This search covers 9 crystals that contain hafnium. The goal is a volume per atom of 16.72 Å³, within 0.20 Å³. Each candidate is calculated in turn with PBEsol in the unnamed plane-wave code. The mean atomic masses of all candidates are known in advance. They are shown below.

| candidate | structure | mean atomic mass (u) |
|---|---|---|
| HfTaWC3 | Imm2 | 96.6 |
| HfNiGe | P6_3mc | 103.3 |
| HfTi2VO8 | Cmm2 | 37.8 |
| HfTiGe2O8 | I-4 | 41.6 |
| ZrHfNbN3 | P3m1 | 67.4 |
| HfTi4N4 | I4/m | 47.3 |
| HfTiN2 | P4/nmm | 63.6 |
| HfTiC2 | P4/mmm | 62.6 |
| HfTa2CrW2 | C2/m | 160.0 |

Candidates are chosen with one trend in mind. In earlier results for crystals that contain hafnium, those with a higher mean atomic mass mostly show a larger volume per atom.

1. First, HfTi4N4 is calculated. It gives 10.75 Å³.
2. This is too low. So a crystal with a higher mean atomic mass is next: HfTa2CrW2, with 160.0 u. It gives 16.80 Å³.

This crystal meets the target. No further candidates were checked.